## Which of the crystals of space group P6_3mc has the wanted mean nearest-neighbour distance?

Which of 15 crystals of space group P6_3mc has a mean nearest-neighbour distance of 1.906 Å, within 0.030 Å? I calculate the mean nearest-neighbour distance with optB88-vdW in CP2K 2026.2, one candidate at a time.

The table below gives the mean atomic mass of each candidate, which is known in advance.

| candidate | mean atomic mass (u) |
|---|---|
| Al2SeS | 41.25 |
| SnC | 65.36 |
| HfS2 | 80.87 |
| MoTeSe | 100.84 |
| NbAlC2 | 35.98 |
| WTeSe | 130.14 |
| ReTeS | 115.29 |
| SnS2 | 60.94 |
| VAlC2 | 25.49 |
| TaSeS | 97.33 |
| MoTeS | 85.20 |
| GaInS2 | 62.17 |
| ZrTeSe | 99.27 |
| HgS | 116.33 |
| HfSiC2 | 57.65 |

For crystals of space group P6_3mc, earlier results suggest that the mean nearest-neighbour distance is mostly larger where the mean atomic mass is higher. I let this guide the search.

The first candidate is Al2SeS. Its mean nearest-neighbour distance comes out as 2.402 Å. Since the value is too high, I choose a crystal with a lower mean atomic mass, namely VAlC2 at 25.49 u. Its result is 1.915 Å. This crystal meets the requirement, so no further candidates need to be checked.